To find the strain along [001] under uniaxial stress that gives K2PtCl4 (P4/mmm) a transverse strain of -0.21 % (within 0.03 %), I ran VASP 6.6.1 with PBEsol at several settings. Keep in mind that the settings are limited to -1.5, -0.75, +0.75 and +1.5 %.

I started at +1.5 %. That gave -0.30 %. We are too low at this point. It is known that a crystal that is stretched in one direction usually shrinks across it. That points to +0.75 %, which gives -0.15 %. I could not reach -0.21 %. The neighbouring settings +0.75 % and +1.5 % bracket it, but both results are outside the tolerance. +0.75 % is closest, with -0.15 %. A straight line between them crosses the target near +1.05 %.